Target: an ionisation energy of 4.90 eV, within 0.07 eV, among 12 films with (11-20) faces. Candidates are computed in turn with PW91 in GPAW. The structures were relaxed beforehand with PBE, a different method.

The table lists the band gap of each candidate, as known from earlier calculations.

```
candidate          crystal structure                    film  band gap (eV)
SnPbTeS(11-20)                   R3m                   6.6 Å           0.46
MgZnTe2(11-20)                  P3m1                   6.7 Å           2.30
SrAuBi(11-20)               P6_3/mmc                   9.8 Å           0.35
ZrCdSeC(11-20)                  P3m1                   8.0 Å           0.85
InN(11-20)                  wurtzite                   7.2 Å           0.53
CdSiAs2(11-20)                     –  8 Å, As at the surface           0.34
AgBiS2(11-20)                   R-3m                   4.0 Å           1.38
AlIn2AsP2(11-20)                P3m1                  10.4 Å           1.15
Li4IN(11-20)                    R-3m                   7.7 Å           1.67
Al2Ga3Sb5(11-20)                   –  9 Å, Sb at the surface           0.78
MgZn3Se2S2(11-20)               P3m1                   4.0 Å           3.06
In2BiSb(11-20)                   R3m                   9.5 Å           0.46
```

Since a larger band gap has mostly meant a higher ionisation energy for films with (11-20) faces in earlier results, the next candidate is picked by its band gap. First candidate: ZrCdSeC(11-20), with an ionisation energy of 4.66 eV. The result is too low. Next comes AgBiS2(11-20), whose band gap is larger (1.38 eV). It gives 4.88 eV. This crystal is the one the search was looking for.